**Setting the thickness of a film with (10-10) faces to obtain a given electron affinity for InAs (wurtzite)**

Using PBEsol in VASP, we determine the thickness of a film with (10-10) faces at which InAs (wurtzite) attains an electron affinity of 4.30 eV, to within 0.04 eV. We compute this quantity only at 3.7, 7.4, 11.2 and 14.9 Å.

We start at 14.9 Å and obtain 4.46 eV. The search starts at one end of the range, where the value turns out too high. The remaining settings all lie on one side, and the run with 7.4 Å returns 4.12 eV. The runs at 7.4 Å and 14.9 Å enclose the target. A run at 11.2 Å, in between, gives 4.31 eV. This run satisfies the tolerance and completes the search.

The complete set of runs, in the order we ran them, is as follows.

| thickness (Å) | electron affinity (eV) |
|---|---|
| 14.9 | 4.46 |
| 7.4 | 4.12 |
| 11.2 | 4.31 |